The aim is to find which of 10 crystals of space group R3m has an elastic constant C13 of 52.27 GPa to within 1.00 GPa. Candidates are taken one at a time and calculated with PBEsol in GPAW 26.7.0.

We start from results that are already available. Earlier calculations give the following values of volume per atom for the candidates.

```
candidate  volume per atom (Å³)
GeS                       19.18
GeSnTeS                   24.90
Ga2CS                     16.26
Cd2PI                     30.74
ZnCdTe2                   30.75
Zn2SeS                    20.72
BiSb                      32.14
BeGeAsP                   18.46
MnInF3                    15.22
CsGeBr3                   32.93
```

In crystals of space group R3m, as earlier results show, the elastic constant C13 mostly decreases as the volume per atom becomes larger. This served as our guide in the search.

For Cd2PI, the first candidate, the calculated elastic constant C13 is 9.70 GPa.

Since the value is too low, the next choice is MnInF3, with a smaller volume per atom of 15.22 Å³. Its result is 51.65 GPa.

This crystal therefore meets the requirement, which completes the search after two runs.